The aim is to identify, among 13 films with (100) faces, one with a work function of 4.342 eV within 0.020 eV. The candidates are calculated one after the other with PBE in VASP 6.6.1. The table below lists the mean nearest-neighbour distance of the candidates, as obtained in earlier calculations.

```
candidate        crystal structure                     film  mean nearest-neighbour distance (Å)
Nb2Mo3(100)                      –  13 Å, Mo at the surface                               2.6517
Ti3CN2(100)                 P2_1/m                   10.5 Å                               2.0189
CuAs2(100)                    Pnnm                   11.9 Å                               2.3891
NbVO4(100)                   I-4m2                    7.8 Å                               1.9092
ZrHf2TiSi4(100)                  –  11 Å, Ti at the surface                               2.6001
TaW(100)                      Cmmm                   11.3 Å                               2.7197
Sn(100)                   I4_1/amd                    5.9 Å                               2.9655
CoRuSi2(100)                  P2_1                    9.2 Å                               2.3166
SnSb(100)                    I-4m2                    6.1 Å                               3.1059
TiTaRu2(100)                  Pmma                    4.4 Å                               2.5492
Li2Ag5(100)                   C2/m                    9.6 Å                               2.7657
AlNiCu(100)                   Imm2                    6.9 Å                               2.4718
TiCu(100)                   P4/nmm                    6.2 Å                               2.5644
```

For films with (100) faces, a larger mean nearest-neighbour distance has mostly been found to go with a smaller work function in earlier results, and the choice of the next candidate is guided accordingly.

For the first candidate, Nb2Mo3(100), the calculation gives 3.981 eV. Since the value falls short of the target, a candidate with a smaller mean nearest-neighbour distance is chosen, namely CoRuSi2(100) (2.3166 Å). The calculation yields 4.402 eV. From a straight line through the two most recent results, a mean nearest-neighbour distance of about 2.3644 Å is expected to meet the target. The next candidate is CuAs2(100), whose mean nearest-neighbour distance of 2.3891 Å comes closest, and the result is 4.340 eV. With this, the crystal that was sought has been found.